Aim of this series: pick out, from 12 crystals of space group P4/mmm, a crystal with a maximum zone-centre phonon frequency without LO shift of 411.0 cm⁻¹ within 20.0 cm⁻¹, calculating one candidate at a time with MACE-MPA-0 in MACE 0.3.16. The mean atomic mass of each candidate was already known:

| candidate | mean atomic mass (u) |
|---|---|
| FeAuPd6 | 111.42 |
| In2Pt8Te | 174.35 |
| Y3Zn2Ag | 84.22 |
| ZnCr6GeC2 | 47.40 |
| La2Al8Ru | 54.07 |
| NbCrCN | 42.73 |
| BaSrH4 | 38.16 |
| InCu6Sn | 76.85 |
| InNi2Cu | 73.94 |
| Al2TeS | 53.41 |
| MnCo2Ni2CuPt2 | 92.99 |
| CuAu | 130.26 |

Among crystals of space group P4/mmm, a higher mean atomic mass had mostly gone with a lower maximum zone-centre phonon frequency without LO shift in earlier results. The search was steered by this.

Started with FeAuPd6, which gave 204.4 cm⁻¹.

Result too low. Moved to a lower mean atomic mass with InCu6Sn (76.85 u): 189.1 cm⁻¹.

The run on InCu6Sn did not follow the rule of thumb and took the result away from the target. Other factors besides the mean atomic mass were at work. The search went on. Since the value was too low, the next candidate needed a lower mean atomic mass. NbCrCN, at 42.73 u, was run and gave 420.4 cm⁻¹.

That matched the target of 411.0 cm⁻¹ within the tolerance, and the search among crystals stopped here.